Among 12 crystals of space group C2/m, the search looks for one with a mean nearest-neighbour distance of 2.167 Å, within 0.030 Å. Each candidate is calculated separately with PET-OMAD-S in UPET 0.3.1. The known mean atomic mass of the candidates is as follows.

```
candidate	mean atomic mass (u)
NbMo3N4	54.60
Hf2Nb5N7	65.68
CoNiB2	34.81
NbAsP	66.27
AlGa2Cu3O6	37.76
ZrHf4C5	86.52
Ta4NbC5	87.68
BiSbTe3	142.71
PdPt	150.75
Sc3GaIn2N6	43.19
TiSn3Se4S4	70.68
Li2HF	8.47
```

The choice of candidate follows a trend from earlier results for crystals of space group C2/m: where the mean atomic mass is higher, the mean nearest-neighbour distance is mostly larger as well.

The first candidate is AlGa2Cu3O6, with a mean nearest-neighbour distance of 1.875 Å. The result is too low, so the next candidate has a higher mean atomic mass: TiSn3Se4S4, with 70.68 u. It gives 2.541 Å. Drawing a straight line through the last two results places the target near a mean atomic mass of 52.19 u. Next is NbMo3N4 (54.60 u), which gives 2.147 Å. The result is close enough to the target, and the search stops at this crystal.